**Selecting from crystals that contain strontium by minimum direct gap**

The minimum direct gap is to be 3.068 eV, within 0.100 eV, for one of 13 crystals that contain strontium. Candidates are calculated singly with PW91, using VASP. All structures were first relaxed using PBEsol.

For every candidate the mean atomic mass is known in advance:

| candidate | structure | mean atomic mass (u) |
|---|---|---|
| Sr2NbAlO6 | P4/mmm | 39.1 |
| BaSrTi2O6 | Amm2 | 41.7 |
| SrTe | rock salt | 107.6 |
| BaSrHf2O6 | Amm2 | 67.8 |
| SrHf2PbS6 | Amm2 | 84.4 |
| SrCaF4 | R-3m | 33.9 |
| Sr2ZrTiO6 | Amm2 | 41.0 |
| SrHF | half-Heusler | 35.9 |
| SrHf2PbO6 | Amm2 | 74.8 |
| Sr2ZrHfO6 | P4/mmm | 54.1 |
| Sr2ZrPbO6 | Amm2 | 57.0 |
| Sr2HfPbO6 | P4/mmm | 65.7 |
| SrHf2PbSe6 | Amm2 | 112.6 |

We are guided by earlier results for crystals that contain strontium: where the mean atomic mass is higher, the minimum direct gap is mostly smaller.

1. The calculation for Sr2HfPbO6, taken first, gives 1.453 eV.
2. Too low, so BaSrTi2O6 is tried next, with its lower mean atomic mass of 41.7 u. Result: 2.124 eV.
3. The value is too low. Moving to a lower mean atomic mass, SrCaF4 (33.9 u) gives 7.308 eV.
4. A straight line through the last two results puts the target at a mean atomic mass of about 40.3 u. Of those left, Sr2ZrTiO6 is nearest (41.0 u) and gives 3.155 eV.

That is close enough to the target, so this crystal is the answer.